## Screening of crystals of space group Imm2 for a target maximum zone-centre phonon frequency without LO shift

A maximum zone-centre phonon frequency without LO shift of 625.35 cm⁻¹, within 10.00 cm⁻¹, is sought among 14 crystals of space group Imm2. For this purpose, the candidates are calculated individually with MACE at the MACE-MPA-0 level. Values of bulk modulus from earlier calculations are given below for all candidates.

```
candidate    bulk modulus (GPa)
Si3GeC2                  153.78
In4AgAu3O8               105.25
Hf2AlC                   129.65
WMo3C4                   394.07
Si9Sn5                    70.42
LaSmPt2Rh2               142.50
Hf2Ti2NbN5               262.31
VSi4C5                   194.45
Co3PtRuSi10              165.32
La2AlPtSi2                81.36
Cd5TeSeS3                 44.45
ZrHfNb2Si8               158.25
AlGaInP3                  82.80
ScAlGaN3                 213.51
```

Among crystals of space group Imm2, earlier results indicate that the maximum zone-centre phonon frequency without LO shift is mostly higher where the bulk modulus is higher. This trend was used in selecting candidates.

The calculation for Co3PtRuSi10, chosen as the first candidate, gives 377.53 cm⁻¹. Since the value is too low, the search moves to a higher bulk modulus. For Hf2Ti2NbN5, with 262.31 GPa, 540.38 cm⁻¹ is obtained. A crystal with a higher bulk modulus is required because the result lies below the target. WMo3C4, with a bulk modulus of 394.07 GPa, is calculated next and gives 621.47 cm⁻¹. This crystal is thus the one sought, and no further candidates were calculated. In total, three runs were made.